The question is which biaxial strain in the (10-10) plane brings the minimum direct gap of InGaZnO4 (R3m) to 1.67 eV, with a tolerance of 0.01 eV. It is answered with r2SCAN calculations in VASP. Only the following settings can be computed: 0, +0.5, +1 and +1.5 %.

Starting at 0 %, the result is 1.72 eV. The first run used the setting at one end of the range. Its value was too high. Only settings on one side are left, so +0.5 % is next. It gives 1.68 eV. With 1.68 eV at +0.5 %, the target is reached. In total, two runs were needed.